## TiTaPd2Si4 (Pm): search over pressure for a target lattice parameter a

Task: find the pressure at which the lattice parameter a of TiTaPd2Si4 (Pm) reached 4.752 Å, within 0.006 Å. Calculations were run with PBE in the unnamed code. Only the settings 0, 2.5, 5 and 10 GPa were available for runs.

The series began at 0 GPa, with a result of 4.811 Å. The value so far was too high. Since pressure usually shortens the lattice parameters, the next run used 5 GPa, on the side this pointed to, and gave 4.750 Å. That met the target within the tolerance. The search was closed after two runs.